Screening crystals of space group Cc for formation energy

This section identifies which of 8 crystals of space group Cc has a formation energy of −0.777 eV/atom, within 0.020 eV/atom. The formation energy is calculated for one candidate at a time with r2SCAN+D3(BJ) in the unnamed code.

The mean nearest-neighbour distance of every candidate is known from earlier calculations and is given in the following table.

\begin{tabular}{lr}
\hline
candidate & mean nearest-neighbour distance (Å) \\
\hline
AgHgAsTe3 & 2.6746 \\
GaIn2AsP2 & 2.4361 \\
AgHgAsS3 & 2.3392 \\
AgHgAsO3 & 1.9193 \\
GaCdCuS3 & 2.3017 \\
ZnSnAsP & 2.4230 \\
InCuSeS & 2.3664 \\
AlGaInN3 & 1.9369 \\
\hline
\end{tabular}

In earlier work on crystals of space group Cc, crystals with a larger mean nearest-neighbour distance were mostly found to have a higher formation energy. The search uses this tendency to select candidates.

The initial calculation, for GaIn2AsP2, yields −0.396 eV/atom. As the result exceeds the target, the next candidate has a smaller mean nearest-neighbour distance. This is AlGaInN3, at 1.9369 Å, which gives −0.831 eV/atom. A result below the target calls for a crystal with a larger mean nearest-neighbour distance. The next candidate, GaCdCuS3 (2.3017 Å), gives −0.766 eV/atom. This crystal thus meets the target of −0.777 eV/atom within the tolerance and ends the search after three runs.